Target: a volume per atom of 12.02 Å³ for Ta2O5 (C2/c), within 0.01 Å³, to be reached by adjusting the strain along [100] under uniaxial stress. Runs use HSE06 in VASP 6.6.1. Runs are possible only at 0, +0.75, +1.5 and +2.25 %.

First run at +2.25 % gives 12.13 Å³. Next run: +1.5 %, chosen because the value is too high and stretching a crystal usually gives it more volume. It gives 12.09 Å³. Drawing a straight line through the last two results puts the target near +0.19 %. Next run at 0 %, the nearest available, gives 12.02 Å³. Target reached within the tolerance after three runs, so no further runs are needed.